### Search among crystals that contain magnesium for a given volume per atom

Target: a volume per atom of 14.581 Å³, within 0.700 Å³, among 10 crystals that contain magnesium. Candidates are run one by one with PET-MAD-S 1.6 in UPET.

The mean atomic mass of each candidate is already known:

```
candidate,mean atomic mass (u)
MgCd5Te6 (P3m1),112.7
K2MgF4 (I4/mmm),25.5
LiMgHg (half-Heusler),77.3
MgHgTe2 (Fd-3m),120.0
Li3Mg2Bi2 (C2/m),69.6
Mg2SeS (Pmc2_1),39.9
MgPbSe2 (P3m1),97.4
Mg2Cu3Si (P6_3/mmc),44.6
Mg3CdSe4 (P-43m),62.7
MgZn2InPt2 (Imm2),110.0
```

Earlier results for crystals that contain magnesium show that those with a higher mean atomic mass mostly have a larger volume per atom. This guides the choice here. First: Mg3CdSe4, with a volume per atom of 26.924 Å³. Above the target. A lower mean atomic mass is tried with K2MgF4 (25.5 u), which gives 14.665 Å³. That matches the target of 14.581 Å³, so this is the crystal sought. The search ends after two runs.